# Volume per atom of NaLaZr2O6 (Imm2) as a function of strain along [010] under uniaxial stress

This section determines the strain along [010] under uniaxial stress at which the volume per atom of NaLaZr2O6 (Imm2) reaches 13.39 Å³, within 0.01 Å³, using PET-MAD-S 1.6 calculations in UPET. Runs can be carried out at -1, 0, +1 and +2 %, and at no other setting.

At 0 %, the initial run gives 13.47 Å³. The value obtained so far is too high. Since stretching a crystal usually gives it more volume, the next run uses −1 %, which gives 13.39 Å³. This satisfies the tolerance, which concludes the search.